Screening crystals that contain magnesium for a target median optical transition energy

This memo tracks a search over 13 crystals that contain magnesium. Target median optical transition energy: 4.714 eV, within 0.100 eV. Runs use r2SCAN in VASP, one crystal at a time. Earlier runs already give the band gap for all candidates. See the table.

```
candidate,structure,band gap (eV)
MgSiAs2,I-42d,1.5
MgP4,P2_1/c,0.8
Mg4ZnCdO6,P-3m1,2.8
MgCuAgSiSe4,I-4,1.1
MgBe3Ge4P8,C2,1.3
MgAs3P,Pc,0.4
CsMg4AsN2,P4/mmm,0.9
MgAs2P2,P2_1/c,0.4
MgAs4,P2_1/c,0.3
Mg2SiSnAs4,I-4,1.6
CaMg2SbN,P4/mmm,0.5
Mg2C3,Pnnm,2.0
Mg5HgSe2S4,P3m1,1.7
```

In earlier results for crystals that contain magnesium, band gap and median optical transition energy mostly rise together. A larger band gap points to a higher median optical transition energy. The next candidate is picked on that basis.

CsMg4AsN2 is calculated first and gives 4.892 eV. Too high, so we look for a smaller band gap. MgP4 has 0.8 eV. It gives 4.849 eV. The result is above target. We move to a smaller band gap and pick CaMg2SbN (0.5 eV). Result: 3.382 eV. Search closed. Based on the results so far and the search rule, the target crystal should have a band gap between 0.5 eV and 0.8 eV. No untried candidate falls in that range. The closest result was that of MgP4, at 4.849 eV.